Volume per atom of CuSeS (Pca2_1) as a function of biaxial strain in the (001) plane

Runs in GPAW with PBE are used to find the biaxial strain in the (001) plane at which the volume per atom of CuSeS (Pca2_1) comes to 18.608 Å³, to within 0.030 Å³. The available settings are 0, +1, +2 and +3 %, and no others.

First run at 0 %: the result is 18.099 Å³.

+1 % is tried next because the value so far is too low and stretching a crystal usually gives it more volume. The result is 18.282 Å³.

A straight line through the two latest points meets the target at roughly +2.8 %. Next is +3 %, the nearest available, giving 18.623 Å³.

That meets the target of 18.608 Å³ within the tolerance, so no further runs are needed.